Problem: which of 11 crystals that contain carbon has a maximum zone-centre phonon frequency without LO shift of 560.6 cm⁻¹, to within 10.0 cm⁻¹? We calculate the maximum zone-centre phonon frequency without LO shift with SevenNet-0 in SevenNet, one candidate at a time.

The table lists the mean atomic mass of the candidates, which is known in advance.

| candidate | mean atomic mass (u) |
|---|---|
| Mg6Cd2CN (P4/mmm) | 40 |
| HfSi3C4 (P3m1) | 39 |
| Nb2Si2C3 (I4/mmm) | 40 |
| SiSn2CO8 (P3m1) | 34 |
| NbMo2CN2 (P3m1) | 54 |
| ZrTaC (R3m) | 95 |
| TiW2CN2 (P-6m2) | 76 |
| Ta5C6 (P6_3/mcm) | 89 |
| CrW3C2N2 (Fmm2) | 82 |
| HfTaC (R3m) | 124 |
| Hf5CN4 (R-3m) | 96 |

For crystals that contain carbon, earlier results suggest a simple rule: a higher mean atomic mass usually means a lower maximum zone-centre phonon frequency without LO shift. We let this rule steer the search.

For CrW3C2N2, the first crystal we calculate, the maximum zone-centre phonon frequency without LO shift is 588.0 cm⁻¹. The value exceeds the target. Next is ZrTaC, with a higher mean atomic mass, namely 95 u. The calculation gives 563.7 cm⁻¹. This is the crystal that meets the target of 560.6 cm⁻¹, so the search is complete.